The share of S replaced by Se is sought at which the volume per atom of AgGaS2 (I-42d) comes to 22.407 Å³, within 0.200 Å³. The volume per atom is calculated with PBEsol in VASP. The admissible settings are 0, 25, 50, 75 and 100 %, and no others.

Run 1 (100 %): 24.298 Å³. Since the first run already sat at an end of the range and came out too high, every remaining candidate lies on one side of it. Next: 50 %. Result: 22.498 Å³. That meets the target of 22.407 Å³ within the tolerance, so no further run is needed.